Biaxial strain in the (001) plane and the volume per atom of Ta3NbN4O4 (Cm)

The question addressed here is at which biaxial strain in the (001) plane the volume per atom of Ta3NbN4O4 (Cm) comes to 13.541 Å³, allowing a deviation of 0.030 Å³. Calculations with r2SCAN, run in VASP, are used to answer it. The settings available for runs are 0, +1, +2 and +3 %, and each run uses exactly one of them.

The first run, at +1 %, gives 13.717 Å³. The value so far was too high, and since stretching a crystal usually gives it more volume, the search moved to 0 %, which gave 13.524 Å³. With this the search was complete, since the result is within the tolerance. An interpolation between the runs places the setting for exactly 13.541 Å³ at about +0.09 %.